For MoSeS (P-3m1) we search for the number of layers that gives a band gap of 0.59 eV within 0.02 eV. Each run is an LDA calculation in Quantum ESPRESSO 7.5. The crystal structures were relaxed beforehand with PBE+D3(BJ), not with the method used for these values. Only 1, 2, 3 and 4 layers are available as settings for a run.

The first run, at 1 layer, gives 1.68 eV. The first run sat at one end of the available range and came out too high, so only settings on one side remain. The next run uses 3 layers and gives 0.62 eV.

We moved in the right direction, just not far enough. The next run is at 4 layers, further on, and gives 0.58 eV. The result lies within the tolerance, and we stop the search at this point.